Here is how I searched 9 crystals that contain sulfur for a band gap of 2.373 eV, within 0.100 eV. The runs used PBEsol in ABINIT, one candidate at a time.

Below is what earlier calculations give for the formation energy of each candidate.

```json
[
  {"candidate": "Hg2SeS", "structure": "P3m1", "formation energy (eV/atom)": -0.183},
  {"candidate": "HgS", "structure": "zinc blende", "formation energy (eV/atom)": -0.187},
  {"candidate": "Cs4SnS4", "structure": "P-43m", "formation energy (eV/atom)": -1.028},
  {"candidate": "MgZn4Se2S3", "structure": "R3m", "formation energy (eV/atom)": -0.863},
  {"candidate": "ZnHg2SeS2", "structure": "I-4m2", "formation energy (eV/atom)": -0.374},
  {"candidate": "MgSO4", "structure": "Cmcm", "formation energy (eV/atom)": -2.027},
  {"candidate": "Au6AsPS6", "structure": "R3", "formation energy (eV/atom)": -0.057},
  {"candidate": "KLuS2", "structure": "R-3m", "formation energy (eV/atom)": -1.901},
  {"candidate": "Cs2KLa3S6", "structure": "C2/m", "formation energy (eV/atom)": -1.916}
]
```

Earlier results help here. For crystals that contain sulfur, those with a higher formation energy mostly show a smaller band gap. So the formation energy guides the search.

The first run was for Hg2SeS. It gave a band gap of 0.000 eV.

That is too low, so I picked a crystal with a lower formation energy: Cs4SnS4, at -1.028 eV/atom. It gave 2.314 eV.

This one fits, so I stopped here.